### Finding the biaxial strain in the (100) plane that gives AlGa5As3P3 (Pm) the wanted density

At what biaxial strain in the (100) plane does AlGa5As3P3 (Pm) reach a density of 4.23 g/cm³, within 0.01 g/cm³? To find out, I run calculations with GFN1-xTB in tblite. The setup allows runs at -2.25, -1.5, -0.75 and 0 %, with no settings in between or beyond these.

The run at 0 % comes out at 4.19 g/cm³. The value so far is too low. Since stretching a crystal usually lowers its density, the next run moves to -1.5 %, which gives 4.26 g/cm³. Linearly, the last two runs point to about -0.86 %. The run at -0.75 %, as close as the settings allow, gives 4.22 g/cm³. This lies within the tolerance of the target, so the search ends here.